# The elastic constant C44 as a search criterion across crystals of space group I4mm that contain silver

Target: an elastic constant C44 of 35.79 GPa, within 1.00 GPa. Candidates: 8 crystals of space group I4mm that contain silver. Method: SevenNet-l3i5 in SevenNet, one candidate per run.

The table lists the formation energy of each candidate, taken from earlier calculations.

| candidate | formation energy (eV/atom) |
|---|---|
| Zr4Ti4Ag3Au | -0.1630 |
| AlAgPtRu2 | -0.0766 |
| Al4CoNiAg2 | -0.2513 |
| CuAg2Mo2 | 0.4591 |
| Mn2Ag3Pd3 | -0.0808 |
| Zr4Ti4CdAg3 | -0.0990 |
| LaTiAgO4 | -2.5414 |
| Zr4Ti4Ag3Hg | -0.1104 |

Earlier results for crystals of space group I4mm that contain silver show that a higher formation energy mostly goes with a higher elastic constant C44. This guides the choice.

We start with Mn2Ag3Pd3. It gives 44.76 GPa. This is too high, so a crystal with a lower formation energy is next: Al4CoNiAg2, with -0.2513 eV/atom. It gives 28.73 GPa. Below the target, the search moves to a higher formation energy and takes Zr4Ti4CdAg3 (-0.0990 eV/atom). This gives 39.80 GPa. Too high, so a crystal with a lower formation energy is tried: Zr4Ti4Ag3Au, at -0.1630 eV/atom, which gives 38.49 GPa. We report a negative result. Based on the data and the selection rule, the sought crystal should have a formation energy from -0.2513 eV/atom to -0.1630 eV/atom. The remaining candidates all lie outside this interval. Zr4Ti4Ag3Au came closest, with 38.49 GPa.